# A screen of films with (11-20) faces by surface energy

The runs below search 10 films with (11-20) faces for one whose surface energy is 0.66 J/m², allowing 0.07 J/m² either way. Each run covers one candidate and uses PBE in GPAW 26.7.0.

The following table collects the mean nearest-neighbour distance of the candidates, as found in earlier calculations.

| candidate | crystal structure | film | mean nearest-neighbour distance (Å) |
|---|---|---|---|
| CsRbI2(11-20) | R-3m | 5.4 Å | 3.591 |
| CuSi2P3(11-20) | P3m1 | 5.6 Å | 2.239 |
| ZnSnN2(11-20) | P-6m2 | 3.7 Å | 2.036 |
| SrGe2(11-20) | CdI2 type | 12.5 Å | 2.786 |
| Ge2SnTeSe2(11-20) | P3m1 | 4.2 Å | 2.674 |
| TiSiC2(11-20) | R3m | 9.6 Å | 1.901 |
| CdHg2Te2S(11-20) | P3m1 | 9.1 Å | 2.677 |
| CaGa2GeTe(11-20) | P6_3mc | 4.2 Å | 2.640 |
| Be(11-20) | hcp | 3.4 Å | 2.133 |
| TaCu(11-20) | WC type | 8.4 Å | 2.607 |

Among films with (11-20) faces, earlier results suggest that the surface energy mostly falls as the mean nearest-neighbour distance rises. The search uses this to choose the next candidate. For the first candidate, CdHg2Te2S(11-20), the calculation gives 0.10 J/m². Too low, so the next choice is Be(11-20), whose mean nearest-neighbour distance is smaller (2.133 Å). The result is 2.11 J/m². A linear estimate from the last two results places the target near a mean nearest-neighbour distance of 2.525 Å. The closest remaining candidate is TaCu(11-20), at 2.607 Å. It gives 1.97 J/m². That is above the target. The next candidate therefore has a larger mean nearest-neighbour distance: Ge2SnTeSe2(11-20), at 2.674 Å, which gives 0.16 J/m². To bring the result up, the search picks a crystal with a smaller mean nearest-neighbour distance: CaGa2GeTe(11-20) (2.640 Å). It gives 0.49 J/m². The closest result in this search was 0.49 J/m², for CaGa2GeTe(11-20). According to the results and the rule used to choose candidates, the wanted crystal would need a mean nearest-neighbour distance between 2.607 Å and 2.640 Å. Among the candidates not yet tried, none lies in that range, so the search closes without a match.